To find the pressure at which In (I4/mmm) attains a Drude plasma energy of 10.84 eV, within 0.02 eV, we performed a series of PBEsol calculations with the unnamed code. Since runs are possible only at 0, 0.5, 1 and 1.5 GPa, the answer is restricted to these values.

Starting at 0 GPa, we obtain 10.73 eV. The opening run used an extreme setting and fell short of the target. This left settings on only one side to test, so 0.5 GPa was tried next and yielded 10.83 eV. This value lies within the tolerance, so the search was complete after two runs.